Take ThIr2Si2 (P4/nmm). Which biaxial strain in the (001) plane gives it a maximum zone-centre phonon frequency without LO shift of 379 cm⁻¹, to within 1 cm⁻¹? We'll find out by running SevenNet-0 in SevenNet 0.13.0. We can't pick any setting we like. We can run at -1.5, 0, +1.5 and +3 %, and only there.

The first run is at 0 %, and it gives 386 cm⁻¹.
The value is too high. To see which way it moves, we need a second run. At +1.5 % it's 379 cm⁻¹.
That is within the tolerance. We stop here.